# Identifying a crystal with a specified elastic constant C12 among crystals that contain lutetium

Among 8 crystals that contain lutetium, we searched for one with an elastic constant C12 of 40 GPa to within 1 GPa. Each candidate was calculated in turn with PBE as implemented in SIESTA.

The table below lists the formation energy of each candidate, taken from earlier calculations.

```
candidate  structure  formation energy (eV/atom)
LuHg       CsCl type                      -0.569
LuMgZn2      Heusler                      -0.361
LuH2        fluorite                      -0.743
LuMg       CsCl type                      -0.030
LuMgHg2      Heusler                      -0.804
LuAu       CsCl type                      -0.884
Lu2InN3       I4/mmm                      -1.297
NaLuO2      I4_1/amd                      -2.823
```

For crystals that contain lutetium, earlier results indicate that the elastic constant C12 is mostly lower where the formation energy is higher. The choice of candidates follows this trend.

The first candidate was LuAu, with an elastic constant C12 of 81 GPa. With the result above the target, we turned to LuMg, whose formation energy of -0.030 eV/atom is higher. It yielded 39 GPa. It is therefore the crystal that was looked for. The search required two runs.